# Tuning the in-plane stress of Na3Li3CdBr8 (C2/m) by biaxial strain in the (100) plane

The aim of this search is to find the biaxial strain in the (100) plane at which the in-plane stress of Na3Li3CdBr8 (C2/m) reaches 0.435 GPa, within 0.060 GPa. Each setting is checked by a calculation with PBEsol in the unnamed plane-wave code. The available settings are -1.5, -0.75, +0.75 and +1.5 %, and runs at any other setting are not possible.

Starting at −0.75 %, the workflow obtains −0.315 GPa. The latest result is too low. The next setting is taken from the side indicated by the fact that more stretching needs more tensile stress, so the search proceeds to +0.75 %, where the value is 0.300 GPa. The value approached the target but did not reach it, so the next run is made further along, at +1.5 %, giving 0.582 GPa. Between +0.75 % and +1.5 %, two neighbouring settings, the result crosses the target of 0.435 GPa, although neither run lands within the tolerance. The workflow reports +0.75 % as the closest, with 0.300 GPa, and notes that interpolating linearly between the two results gives about +1.11 %.